### Finding the pressure at which Be (hcp) reaches a target maximum zone-centre phonon frequency without LO shift

In this protocol the pressure is varied until the maximum zone-centre phonon frequency without LO shift of Be (hcp), calculated with PBEsol in VASP, matches 695.0 cm⁻¹ within 3.0 cm⁻¹. The setup permits computations at 0, 2.5, 5 and 10 GPa, and no further settings are included in the series.

The first run, at 10 GPa, gives 764.9 cm⁻¹. With the first run placed at the outermost setting and its result above the target, every remaining candidate lies on one side. The next step is 5 GPa, and it gives 732.0 cm⁻¹. A linear estimate based on the two latest runs puts the target near -0.6 GPa. Running at 0 GPa, the nearest available setting, we obtain 695.8 cm⁻¹. This lies within the tolerance around the target of 695.0 cm⁻¹, so the search ends here after three runs.